### Finding the strain along [0001] under uniaxial stress that gives CdAg3 (P6_3/mmc) the wanted uniaxial stress

At which strain along [0001] under uniaxial stress does the uniaxial stress of CdAg3 (P6_3/mmc) come to −1.1 GPa, within 0.2 GPa? We answer this with calculations using PBE in SIESTA. The settings available for the runs were -1.5, -0.75, +0.75 and +1.5 %, and no others.

At −1.5 %, the first calculation gives −2.0 GPa. The value so far is too low. Since more stretching needs more tensile stress, the next setting should lie on the side that corrects this, so we try −0.75 %, which gives −1.1 GPa. That is close enough to the target of −1.1 GPa, and the search stops after two runs.